The aim is to find, among 9 crystals that contain tellurium, one with an effective hole mass of 0.46 mₑ, within 0.01 mₑ. Candidates are calculated one at a time with PBE in VASP 6.6.1.

For the candidates, earlier calculations provide the band gap listed here.

```
candidate,band gap (eV)
SrMgTeSe (R3m),1.76
Ge8Sn4Te8Se3S (P3m1),0.52
Pb2TeSe (P3m1),1.12
MgZn2Cd2Te5 (R3m),0.78
SiGeSnTe6 (Cc),0.35
CsLaTeSe (Pmm2),1.80
Ga2Te3 (Cc),0.71
Zn5Te3Se2 (Cm),0.86
Cd8TeSe4S3 (R3m),0.42
```

Earlier results for crystals that contain tellurium show that those with a larger band gap mostly have a larger effective hole mass, and this guides the choice.

For the first candidate, Ge8Sn4Te8Se3S, the result is 0.15 mₑ.

Pb2TeSe follows, as its band gap of 1.12 eV is larger and the last result was too low. The result is 0.46 mₑ.

The search is complete, since this crystal's result is within the tolerance.